This section records a search among 9 crystals with the fcc structure for one with a linear thermal expansion coefficient at 300 K of 8.2 ×10⁻⁶/K, within 0.5 ×10⁻⁶/K. Each candidate was calculated in turn with PBE in VASP.

The following table shows, for every candidate, the bulk modulus known from earlier calculations.

```
candidate,bulk modulus (GPa)
Li,14
Rh,259
Al,78
Pt,250
Au,140
Ir,351
Ca,18
Cu,139
Pd,168
```

For crystals with the fcc structure, earlier results indicate that a higher bulk modulus mostly goes with a smaller value of linear thermal expansion coefficient at 300 K, and I chose the candidates with this in mind. My first calculation was for Al. The result is 20.5 ×10⁻⁶/K. That is too high, so I turned next to a crystal with a higher bulk modulus: Rh, whose bulk modulus is 259 GPa. It gives 8.8 ×10⁻⁶/K. The result lies above the target, so the next candidate was Ir, with a higher bulk modulus of 351 GPa. Its result is 6.8 ×10⁻⁶/K. I made three runs in total and did not find the crystal I was looking for. By the rule behind the search and the values obtained, its bulk modulus should lie between 259 GPa and 351 GPa. None of the candidates left untried falls in that window. The nearest value came from Rh, with 8.8 ×10⁻⁶/K.